**A target elastic constant C12 among crystals of four elements**

An elastic constant C12 of 74.41 GPa, within 4.00 GPa, is wanted from one of 12 crystals of four elements. Calculations with MACE-MPA-0 in MACE test the candidates one after another.

We already know the volumes per atom from earlier calculations. They are:

```
candidate           volume per atom (Å³)
MgZnHgS3 (P3m1)                   23.494
Mn2CoCuSb2 (P-4m2)                17.731
Ba2HgB2O6 (R-3m)                  14.723
Eu2TiSnO6 (P4/mmm)                13.053
Si6Ge3SnC4 (R3m)                  14.747
NaLiMn4S8 (F-43m)                 18.355
Al3CuP2S2 (P-4m2)                 19.863
Al2Ga2AsP3 (R3m)                  21.398
LiScPb2O6 (P-31m)                 13.085
VCo3Si3Ge (R3)                    11.788
Ba2TiMnO6 (P4/mmm)                12.902
Mn2Fe3Ni4Pt (P4mm)                12.372
```

A guide for crystals of four elements: when the volume per atom is larger, the elastic constant C12 is mostly lower. Earlier results show this.

Starting with Eu2TiSnO6, we obtain 94.34 GPa. The value is too high. Next comes Si6Ge3SnC4, whose volume per atom is larger, at 14.747 Å³. It gives 76.78 GPa. This crystal fits. No further candidate is needed.